The mean nearest-neighbour distance of crystals that contain silicon and the search for a target value

This search looked for a crystal among 14 crystals that contain silicon with a mean nearest-neighbour distance of 2.4267 Å, within 0.0300 Å. The mean nearest-neighbour distance was computed one candidate at a time, with PET-OMat-S in UPET 0.3.1. The table below gives the mean atomic mass of every candidate, which was known before the search.

| candidate | mean atomic mass (u) |
|---|---|
| Hf5Ta3Si8 (Pmm2) | 103.75 |
| Si3Sn2C (Imm2) | 55.61 |
| CoPt3Si4 (Pm) | 94.56 |
| Ti2NiPdSi4 (Pm) | 46.65 |
| Ru6MoSi6 (P6/mmm) | 66.99 |
| BaSrSi (half-Heusler) | 84.35 |
| Ni2IrRuSi8 (P4/mmm) | 52.95 |
| Hf2SiSnO8 (Pm) | 52.65 |
| Si3N4 (P31c) | 20.04 |
| TiMoSi3Ge (Amm2) | 50.12 |
| BaScInSi2 (Cmmm) | 70.66 |
| BaAlSiH (P3m1) | 48.35 |
| Si3Ge3SnC (Amm2) | 54.11 |
| CoNi2Ru3Si3 (I-4m2) | 62.64 |

Among crystals that contain silicon, a higher mean atomic mass had mostly come with a larger mean nearest-neighbour distance in earlier results, so this trend was followed when picking candidates.

I started with BaScInSi2, which gave 2.7922 Å. The value was too high. The next candidate therefore had a lower mean atomic mass: TiMoSi3Ge, with 50.12 u, which gave 2.6405 Å. A straight line through the last two results put the target at a mean atomic mass of about 21.17 u. Of the remaining candidates, Si3N4 came closest, with 20.04 u, and it gave 1.7400 Å. The last two results, joined by a straight line, pointed to a mean atomic mass of about 42.98 u. The next candidate was therefore Ti2NiPdSi4, with 46.65 u, and it gave 2.4442 Å. This matched the target of 2.4267 Å, and the search was stopped.